The aim is to find, among 13 crystals that contain cobalt, a crystal with a volume per atom of 10.6 Å³, allowing 0.2 Å³. Calculations with PBEsol in VASP are done for one candidate after another. The following table gives the mean atomic mass, already available for all candidates.

```
candidate            mean atomic mass (u)
CoNiPt2 (Pmmm)                     126.95
CoRuSi4 (I4_1/amd)                  45.39
Zr2Co2BiSb (P-4m2)                 105.18
CoNiO3 (R-3)                        33.12
Al6CoPtIr4 (P4/mmm)                 98.73
CoPd2Si6 (P-3m1)                    48.92
Co7Ru (P4/mmm)                      64.20
BeFeCoSi (F-43m)                    37.97
TaAlCo2 (P4/mmm)                    81.45
Co4WMo (F-43m)                      85.92
Co2SO (P-6m2)                       41.48
Nd2FeCoO6 (P4/mmm)                  49.93
LaScCoO4 (I4mm)                     43.83
```

The choice of candidates is guided by earlier results for crystals that contain cobalt, in which a higher mean atomic mass usually came with a larger volume per atom.

We begin with BeFeCoSi, for which the calculation gives 9.4 Å³. That falls short of the target, which points to a higher mean atomic mass. The next candidate is Nd2FeCoO6 (49.93 u), and it yields 10.6 Å³. Since this result falls within the tolerance, this is the crystal that was sought, found after two runs.